**Target mean nearest-neighbour distance of TaAgW3 (Cm): scan over strain along [001] under uniaxial stress**

The question was at which strain along [001] under uniaxial stress the mean nearest-neighbour distance of TaAgW3 (Cm) would come to 2.664 Å, with a tolerance of 0.004 Å. Calculations with PET-OMAD-S in UPET were used to answer it. Runs were limited to -2, -1, 0, +1 and +2 %, and the answer was sought among these settings only.

Starting at 0 %, the calculation returned 2.695 Å.

The result was too high, and it is known that stretching a crystal usually moves its atoms apart. The search therefore moved to −2 %, which gave 2.641 Å.

The last two runs, joined by a straight line, pointed to about −1.1 %. The next run was therefore made at −1 %, the nearest available setting, and gave 2.667 Å.

This was within the tolerance, and the search ended there.